Reaching a target density in Al4C3 (R-3m) through the biaxial strain in the (10-10) plane

The task is to find the biaxial strain in the (10-10) plane that gives Al4C3 (R-3m) a density of 3.030 g/cm³ within 0.009 g/cm³. Each run is a PET-MAD-S 1.6 calculation in UPET 0.3.1. Only -3, -2, -1 and 0 % are available as settings for the runs.

The first run, at 0 %, gives 2.962 g/cm³.

So far the value is too low. The next setting follows from the fact that stretching a crystal usually lowers its density, which points to -1 %. Its result is 3.007 g/cm³.

The direction was right, but the step was too small. Going further to -2 % gives 3.054 g/cm³.

The search ends without a match. The results for -2 % and -1 %, which are adjacent settings, bracket 3.030 g/cm³, yet both miss the tolerance. Best is -1 % with 3.007 g/cm³, and interpolating linearly gives about -1.5 %.

Here are all the runs described above, in the order they were made:

| strain (%) | density (g/cm³) |
|---|---|
| 0 | 2.962 |
| -1 | 3.007 |
| -2 | 3.054 |